The aim is to find the biaxial strain in the (0001) plane that gives MgZnO2 (R3m) a band gap of 1.822 eV, within 0.004 eV. This is worked out with a series of calculations using LDA in SIESTA. Only -1.2, 0, +1.2 and +2.4 % are available as settings for the runs.

At 0 %, the first calculation comes out at 1.883 eV. It is too high so far, but one run alone cannot tell us which way to move. A second run at +2.4 % gives 1.820 eV. This is close enough to the target of 1.822 eV, and the search stops.